At which biaxial strain in the (0001) plane does the density of GaN (wurtzite) reach 5.77 g/cm³, within 0.02 g/cm³? We answer this with PBE calculations in VASP. We can run calculations at 0, +1, +2 and +3 %, and at no other settings.

A first calculation at +2 % yields 5.73 g/cm³. So far the value is too low. Since stretching a crystal usually lowers its density, the next run moves to the side that this points to, with 0 %, and gives 5.91 g/cm³. Since the results at 0 % and +2 % bracket the target, the next run is at +1 %, in between. It yields 5.82 g/cm³. No available setting works here. The neighbouring settings +1 % and +2 % bracket the target of 5.77 g/cm³, yet both miss it by more than the tolerance. The closest result comes from +2 %, at 5.73 g/cm³. Drawing a straight line between the two results puts the target at roughly +1.6 %.